**Which pressure gives the volume per atom we want for K5AuI2O2 (Pbam)**

Goal: find the pressure that brings the volume per atom of K5AuI2O2 (Pbam) to 25.574 Å³, give or take 0.200 Å³. Method: WC, code: SIESTA 5.4.2. Only 0, 1, 2 and 4 GPa are available as settings for a run.

The first run, at 0 GPa, gives 27.286 Å³. Our last value was too high, and since pressure lowers the volume per atom, we know where to look next. The run at 1 GPa gives 26.297 Å³. A straight line through the last two runs reaches the target at about 1.7 GPa. The nearest setting we can use is 2 GPa, and it gives 25.482 Å³. This is within the tolerance, and the search is complete after three runs.